In-plane stress of AlGa4In3As8 (Pm) as a function of biaxial strain in the (001) plane

The aim is to find the biaxial strain in the (001) plane at which the in-plane stress of AlGa4In3As8 (Pm) equals 2.230 GPa to within 0.200 GPa. Calculations were performed with PBE in VASP 6.6.1. The computed settings are restricted to -2, -1, +1 and +2 %.

A first run was made at -1 %. It gives -1.191 GPa.

The value obtained so far is too low, and more stretching needs more tensile stress. The search therefore moved to +2 %, where the result is 2.155 GPa. With this result inside the tolerance, the search is complete. It required two runs.